Calculations with PBEsol in Quantum ESPRESSO, made one candidate at a time, are used to find which of 10 crystals of space group R-3m reaches a linear thermal expansion coefficient at 300 K of 13.3 ×10⁻⁶/K, within 0.5 ×10⁻⁶/K.

Here are the candidates alongside their Debye temperature, as found in earlier calculations.

```
candidate  elastic Debye temperature (K)
KYSe2                                264
MgGeN2                               819
V2MoB6                               995
NaScO2                               670
NaTlO2                               320
NaYSe2                               275
ZrHf2B6                              775
LiYSe2                               287
Ba2PCl                               208
CaSi2                                523
```

Previous results for crystals of space group R-3m suggest a useful rule: where the Debye temperature is higher, the linear thermal expansion coefficient at 300 K is mostly smaller. The search makes use of this.

Beginning with V2MoB6, we obtain a linear thermal expansion coefficient at 300 K of 6.3 ×10⁻⁶/K.

That is too low, so the next candidate should have a lower Debye temperature: NaScO2, with 670 K. It gives 13.3 ×10⁻⁶/K.

This crystal is the one the search set out to find.